# Searching films with (11-20) faces that contain nitrogen for a crystal with a given electron affinity

Among 15 films with (11-20) faces that contain nitrogen, the search looks for one with an electron affinity of 4.863 eV, within 0.100 eV. Each candidate is calculated separately with HSE06@PBE in GPAW 26.7.0. Before these calculations, all structures had been relaxed with PBE.

Values of the band gap, known from earlier calculations, are available for every candidate:

| candidate | crystal structure | film | band gap (eV) |
|---|---|---|---|
| Ca2NCl(11-20) | P-3m1 | 7.2 Å | 1.767 |
| BN(11-20) | wurtzite | 3.8 Å | 3.576 |
| Al3B3PN5(11-20) | – | 9 Å, P at the surface | 2.872 |
| Al3B3SbN5(11-20) | – | 9 Å, Sb at the surface | 1.903 |
| GaAlN2(11-20) | R3m | 9.5 Å | 3.187 |
| AlBN2(11-20) | P3m1 | 4.3 Å | 3.191 |
| MgSiN2(11-20) | R3m | 7.7 Å | 2.790 |
| Al5B5P2N8(11-20) | – | 7 Å, P at the surface | 2.782 |
| GaInN2(11-20) | R3m | 5.1 Å | 1.412 |
| MgGeN2(11-20) | P3m1 | 9.7 Å | 1.856 |
| GaAl3N4(11-20) | P3m1 | 6.3 Å | 3.679 |
| B2PN(11-20) | P3m1 | 4.3 Å | 1.034 |
| AlGaInN3(11-20) | P3m1 | 8.2 Å | 1.875 |
| LiYNCl(11-20) | R3m | 3.5 Å | 2.807 |
| AlGaIn2N4(11-20) | P3m1 | 5.1 Å | 1.545 |

The choice of candidate follows a trend from earlier results for films with (11-20) faces that contain nitrogen: where the band gap is larger, the electron affinity is mostly smaller.

For MgSiN2(11-20), the first candidate, the result is 2.974 eV.

The result lies below the target. Next is GaInN2(11-20), whose band gap of 1.412 eV is smaller, and the calculation gives 4.542 eV.

The last two results define a straight line that meets the target at a band gap of about 1.130 eV. The nearest remaining candidate, B2PN(11-20) at 1.034 eV, yields 4.872 eV.

The result is close enough to the target, and the search stops at this crystal.